## The minimum direct gap of LiAlO2 (P4_12_12) as a function of thickness of a film with (001) faces

For LiAlO2 (P4_12_12), we seek the thickness of a film with (001) faces at which the minimum direct gap equals 3.86 eV within 0.02 eV, using LDA calculations in VASP. Before these calculations, all structures were relaxed with PBEsol. For reference, the available settings are 4.7, 7.8, 11 and 14.1 Å, and no others.

A first run is made at 11 Å. The result is 3.83 eV.

Since the result is too low and the direction is not yet known, the next run is at 4.7 Å. It yields 3.49 eV.

Since the change went away from the target, the next setting is 14.1 Å, in the other direction. It yields 3.87 eV.

With this, the target of 3.86 eV is reached within the tolerance, and no further runs are needed.